Sought: the strain along [1-100] under uniaxial stress at which Si (P6_3/mmc) has a transverse strain of 0.09 %, within 0.02 %. Calculations with PBEsol in Quantum ESPRESSO 7.5. Runs are possible only at -1, -0.5, +0.5 and +1 %.

Run 1 at +1 %: −0.20 %.

As a crystal that is stretched in one direction usually shrinks across it, a value that is too low points to +0.5 %. That run gives −0.10 %.

The last two runs, joined by a straight line, put the target near −0.45 %. At −0.5 %, the closest setting available: 0.10 %.

That matches 0.09 % within tolerance, and the search stops here, after three runs.